## The mean nearest-neighbour distance of MgCdSe2 (R3m) and the thickness of a film with (11-20) faces that delivers it

The question is simple: for which thickness of a film with (11-20) faces does the mean nearest-neighbour distance of MgCdSe2 (R3m) come to 2.5819 Å, within a margin of 0.0020 Å? Calculations with PBE in the unnamed plane-wave code supply the answer. The choice is limited, as the calculations can be carried out only at 4.3, 6.5, 8.6 and 10.8 Å.

We begin at 8.6 Å, which yields 2.5705 Å.

The result lies below the target. To learn which way to move, we need a second point, so the next run is at 10.8 Å. It comes out at 2.5812 Å. That is within the tolerance, so the search stops here.